**Band gap of Si2N2O (Cmc2_1) as a function of strain along [001] under uniaxial stress**

Search over strain along [001] under uniaxial stress for Si2N2O (Cmc2_1). Goal: band gap = 6.501 eV within 0.010 eV. Runs: HSE06@PBE, GPAW. Structures relaxed beforehand with PBEsol. Runs are available only at -1, 0, +1 and +2 %.

First run at +2 % gives 6.352 eV. Result of the first run is below the target. That run already sat at the limit of the range, so the search can only move one way. 0 % gives 6.504 eV. The result is close enough to 6.501 eV. Search ends.